Which of 10 crystals that contain vanadium has a maximum zone-centre phonon frequency without LO shift of 212.58 cm⁻¹, to within 20.00 cm⁻¹? We calculate the maximum zone-centre phonon frequency without LO shift for one candidate at a time, using PBEsol in the unnamed plane-wave code. From earlier calculations we have the volume per atom for each candidate. These values are shown below.

```
candidate         volume per atom (Å³)
VMo (CsCl type)                 13.996
ZrVSi2 (P4/mmm)                 16.714
Li2NbVO6 (P4/m)                 10.329
NbVC (I-4m2)                    12.631
Ta2NbVO10 (Pmm2)                11.941
VAu2 (Immm)                     15.905
V5Si (Cmmm)                     12.760
Hf2NbVO8 (I-4)                  10.591
NbVSi (P3m1)                    15.522
Ti3VO8 (Cm)                     11.631
```

Earlier results for crystals that contain vanadium show that volume per atom and maximum zone-centre phonon frequency without LO shift mostly move in opposite directions, so that a larger volume per atom tends to go with a smaller value of maximum zone-centre phonon frequency without LO shift. We use this to guide the choice among the candidates.

First we calculate NbVC and obtain a maximum zone-centre phonon frequency without LO shift of 777.97 cm⁻¹. We are above the target and therefore move to a larger volume per atom. For VAu2, at 15.905 Å³, we find 202.88 cm⁻¹. This is the crystal we were looking for, and it took two runs to find it.